**Search over biaxial strain in the (001) plane for a chosen effective hole mass of W2Mo2Se5S3 (Pm)**

Using PBE+D3(BJ) in GPAW, I search for the biaxial strain in the (001) plane that gives W2Mo2Se5S3 (Pm) an effective hole mass of 0.898 mₑ, with a tolerance of 0.020 mₑ. The available settings are -2.4, -1.2, 0, +1.2 and +2.4 %. I cannot run the calculation at any other value.

At 0 %, the first calculation yields 0.854 mₑ. Since the result is too low and one point does not show the direction, I add a run at -2.4 %. It yields 1.061 mₑ.

I choose -1.2 %, between -2.4 % and 0 %, because the target lies between their results. This gives 0.940 mₑ. This search found no setting within the tolerance. The target, 0.898 mₑ, lies between the results of the neighbours -1.2 % and 0 %. I keep -1.2 % as the closest, with 0.940 mₑ, and a linear estimate between the two gives about -0.6 %.